Tuning the mean nearest-neighbour distance of Mg2Cd2TeS3 (Pmmm) by pressure

For Mg2Cd2TeS3 (Pmmm), the pressure is adjusted until the calculated mean nearest-neighbour distance lies within 0.004 Å of 2.681 Å. All runs use r2SCAN in GPAW. The set of permitted settings is restricted to 0, 2, 4 and 8 GPa.

Starting at 0 GPa, the result is 2.702 Å. It is known that pressure usually brings the atoms closer together. With the present value too high, the next run uses 4 GPa and gives 2.659 Å. A straight line through the last two runs reaches the target at about 2.0 GPa. The nearest available setting is 2 GPa, which gives 2.679 Å. The tolerance is met, and no further runs are needed. The search took three runs.

A complete record of the runs, in the order carried out, is given below.

```
pressure (GPa)  mean nearest-neighbour distance (Å)
0                                             2.702
4                                             2.659
2                                             2.679
```